The task is to find, among 10 crystals that contain molybdenum, one with a formation energy of -0.43 eV/atom, to within 0.09 eV/atom. Each candidate is calculated separately with PBE in SIESTA 5.4.2.

Earlier calculations give the mean nearest-neighbour distance for every candidate, as listed below.

```
candidate,structure,mean nearest-neighbour distance (Å)
TaMoC2,P-3m1,2.235
Mn3PtIrMo3,Pm,2.569
CrWMoO9,P2/m,1.862
Ti3MoSi2Ge2,Pmm2,2.656
Zr4Ti2NbMoSi8,Cm,2.546
Ti3Mo4,C2/m,2.686
WMoC,I-4m2,2.091
NaAlMo2O8,P2,1.868
Sr2ZnMoO6,I4/m,2.087
NiMo3,Fm-3m,2.674
```

Within crystals that contain molybdenum, the formation energy has mostly been higher where the mean nearest-neighbour distance is larger, according to earlier results. This rule, limited to crystals that contain molybdenum, steers the choice of candidates.

The search starts with Zr4Ti2NbMoSi8, which gives -0.74 eV/atom.

Because this is too low, we try Ti3MoSi2Ge2, which has a larger mean nearest-neighbour distance (2.656 Å), and obtain -0.38 eV/atom.

This crystal is the one that was looked for, so the search ends here.